Adjustment of the band gap of Ag3SbS3 (R3c) by biaxial strain in the (0001) plane

The question addressed here is what biaxial strain in the (0001) plane gives Ag3SbS3 (R3c) a band gap of 1.18 eV, within 0.01 eV. It is answered by a sequence of HSE06@PBE calculations in GPAW 26.7.0. The structural parameters on which these values rest were obtained in an earlier relaxation with PBEsol. Calculations are available only at the following settings: -2.4, -1.6, -0.8 and 0 %.

A first calculation at 0 % returns 1.23 eV. At the extreme setting used first, the value was too high. This leaves only the settings on one side to be tried. The run at -1.6 % gives 1.14 eV.

A straight line through the last two runs reaches the target at about -0.89 %. The nearest available setting is -0.8 %, which gives 1.18 eV. The target is thus met at -0.8 %, with a value of 1.18 eV. The search took three runs.